## The formation energy of crystals that contain strontium: a search for a given value

Among 13 crystals that contain strontium, a crystal with a formation energy of -2.7733 eV/atom within 0.1000 eV/atom is sought. The candidates are calculated one after another with PBEsol in VASP 6.6.1.

Values of the mean nearest-neighbour distance are available from earlier calculations for all candidates and are collected in the table below.

```json
[
  {"candidate": "RbSrBi", "structure": "Imm2", "mean nearest-neighbour distance (Å)": 3.478},
  {"candidate": "Sr2HfSnO6", "structure": "P4/mcc", "mean nearest-neighbour distance (Å)": 2.166},
  {"candidate": "BaSr2CaSb2O", "structure": "I4mm", "mean nearest-neighbour distance (Å)": 2.798},
  {"candidate": "SrC2N2O2", "structure": "C2/c", "mean nearest-neighbour distance (Å)": 1.401},
  {"candidate": "SrGeH2O4", "structure": "I-42d", "mean nearest-neighbour distance (Å)": 1.454},
  {"candidate": "SrAlSn", "structure": "P6_3/mmc", "mean nearest-neighbour distance (Å)": 2.929},
  {"candidate": "BaSrScSbO6", "structure": "R3", "mean nearest-neighbour distance (Å)": 2.142},
  {"candidate": "SrCaTiMnO6", "structure": "Pmmm", "mean nearest-neighbour distance (Å)": 2.043},
  {"candidate": "SrLa", "structure": "Cmmm", "mean nearest-neighbour distance (Å)": 3.717},
  {"candidate": "CsSrF3", "structure": "cubic perovskite", "mean nearest-neighbour distance (Å)": 2.569},
  {"candidate": "SrMnSeO6", "structure": "P312", "mean nearest-neighbour distance (Å)": 1.901},
  {"candidate": "SrGa2As2", "structure": "P2_1/c", "mean nearest-neighbour distance (Å)": 2.614},
  {"candidate": "Ba3SrRu2O9", "structure": "P-3m1", "mean nearest-neighbour distance (Å)": 2.141}
]
```

In earlier results for crystals that contain strontium, crystals with a larger mean nearest-neighbour distance were mostly found to have a higher formation energy, and this was taken into account in choosing the next candidate.

For BaSr2CaSb2O, the first crystal calculated, the formation energy comes out as -1.6095 eV/atom.

The value is too high, and SrCaTiMnO6, having a smaller mean nearest-neighbour distance of 2.043 Å, is therefore examined. It gives -2.8176 eV/atom.

This crystal meets the target within the tolerance and is thus the one being looked for.